# Finding the wanted elastic constant C44 among crystals of space group R3m

Using PBE in the unnamed code, we calculate the elastic constant C44 of 12 crystals of space group R3m one at a time until one lies within 3.00 GPa of 80.17 GPa. For each candidate the mean nearest-neighbour distance is already known from previous calculations, as shown below.

| candidate | mean nearest-neighbour distance (Å) |
|---|---|
| V2MnCoBi2 | 2.4991 |
| Ge2SnN4 | 2.0031 |
| HgSnCO | 2.1090 |
| ZnCdO2 | 2.0430 |
| GaInO3 | 2.0142 |
| Sn4Se3S5 | 2.6394 |
| V2MnCoAs2 | 2.3594 |
| Sn4SeS7 | 2.6132 |
| V2MnCoSb2 | 2.4715 |
| GaIn4Sb5 | 2.8175 |
| YSc3GaN5 | 2.2595 |
| V2MnCoP2 | 2.2958 |

Among crystals of space group R3m, a larger mean nearest-neighbour distance has mostly gone with a lower elastic constant C44 in earlier results. The search uses this to choose candidates.

The first candidate is Ge2SnN4. Its elastic constant C44 comes out as 107.95 GPa. The value is too high. YSc3GaN5, with a larger mean nearest-neighbour distance of 2.2595 Å, comes next and gives 93.63 GPa. Drawing a straight line through the last two results gives a mean nearest-neighbour distance of about 2.5005 Å for the target. Next, then, is V2MnCoBi2 (2.4991 Å), with 49.87 GPa. A straight line through the last two results puts the target at a mean nearest-neighbour distance of about 2.3332 Å. Of those left, V2MnCoAs2 comes nearest (2.3594 Å), and it gives 80.91 GPa. The result for V2MnCoAs2 is 80.91 GPa. This meets the target, and the search is complete.